My goal was a volume per atom of 17.3 Å³ for Mo (bcc), within 0.1 Å³, by adjusting the share of Mo replaced by Ta. I did the calculations in VASP 6.6.1 at the LDA level. Runs are possible only at 0, 37.5, 50, 75 and 100 %.

My first run, at 50 %, gave 16.1 Å³. The result fell short of the target. I needed a second point to find the direction, so I tried 100 %. That gave 17.3 Å³. That falls within the tolerance, so I did not need further runs. It took two runs in all.